Finding the strain along [010] under uniaxial stress that gives Si3Sn2C5 (Cm) the wanted band gap

We look for the strain along [010] under uniaxial stress that brings the band gap of Si3Sn2C5 (Cm) to 0.94 eV, with a tolerance of 0.03 eV. The calculations use PBE as implemented in VASP. The choice is restricted to the settings -2.4, -1.2, 0, +1.2 and +2.4 %, since runs are possible at these values only.

A first calculation at -2.4 % yields 0.79 eV.

Next came -1.2 %, which gave 0.95 eV. It was chosen because the first run, made at the outermost setting, had produced a value that was too low, leaving only the settings on one side.

The result falls within the tolerance, which completes the search in two runs.